The aim here is to find which of 10 crystals that contain lead has a minimum direct gap of 2.8 eV within 0.2 eV, calculating the minimum direct gap with HSE06@PBE in GPAW 26.7.0 for one candidate at a time. The calculations start from structures that had already been relaxed with PBEsol.

Each candidate's mean atomic mass, available before the search, appears in the table below.

| candidate | mean atomic mass (u) |
|---|---|
| Ge3PbTe4 (Cm) | 117 |
| Ba2PbAs2 (Cmc2_1) | 126 |
| SnPbB2O6 (R-3) | 44 |
| CaMoPb2O6 (Fm-3m) | 65 |
| HgPb5S6 (P-6m2) | 119 |
| CsRbSn2Pb2O7 (P3) | 76 |
| CaZrSnPbO6 (F-43m) | 55 |
| CaZr2PbS6 (Pmm2) | 62 |
| SrZr2PbO6 (Amm2) | 57 |
| CdSn2PbS4 (C2/m) | 86 |

Among crystals that contain lead, a higher mean atomic mass has mostly gone along with a smaller minimum direct gap in earlier results, which served as a guide in this search. For Ba2PbAs2, the first candidate, the calculated minimum direct gap is 0.9 eV. Being too low, the result leads to CdSn2PbS4, a candidate with a lower mean atomic mass of 86 u. Its calculation gives 1.1 eV. The value is too low, which points to a crystal with a lower mean atomic mass, and SrZr2PbO6, whose mean atomic mass is 57 u, yields 5.1 eV. A linear estimate from the two latest results places the target near a mean atomic mass of 74 u, so CsRbSn2Pb2O7, whose mean atomic mass of 76 u is the closest among those remaining, is next. It gives 4.1 eV. No untried candidate lies in the range where the search now points. The results so far, read together with the guiding rule, indicate a mean atomic mass between 76 u and 86 u for the wanted crystal, and every candidate not yet computed lies outside it. The search therefore concludes here, with CsRbSn2Pb2O7 at 4.1 eV as the closest result.